In this exercise, we search 11 crystals that contain titanium for one with a formation energy of −0.4912 eV/atom, to within 0.1000 eV/atom. Each candidate is calculated separately with PBEsol in GPAW 26.7.0.

The following table gives the known mean atomic mass for each candidate.

| candidate | structure | mean atomic mass (u) |
|---|---|---|
| NaScTi2O6 | Fm-3m | 26 |
| TiCu2W | P4mm | 90 |
| Ti3C2 | P6_3/mmc | 34 |
| TiSiGe2O8 | Pmmn | 29 |
| Ti3AlGe | Pm-3m | 49 |
| TiAl6Mo | Cmmm | 38 |
| Ti2MnCN2 | P3m1 | 32 |
| TiN | P6_3/mmc | 31 |
| ZrTi2CN2 | I4mm | 38 |
| HfTi4Ta2VSi8 | Cmmm | 63 |
| ZrHfTi4N6 | C2/m | 45 |

We pick candidates with one trend in mind. In earlier results for crystals that contain titanium, a higher mean atomic mass mostly came with a higher formation energy.

1. Our first run is for ZrHfTi4N6, which gives −1.8730 eV/atom.
2. That is too low, so the next candidate should have a higher mean atomic mass: TiCu2W, with 90 u. It gives 0.1592 eV/atom.
3. Too high. Next is HfTi4Ta2VSi8, whose mean atomic mass is lower, at 63 u. Its result is −0.4758 eV/atom.

We have found it: HfTi4Ta2VSi8, with −0.4758 eV/atom, after three runs.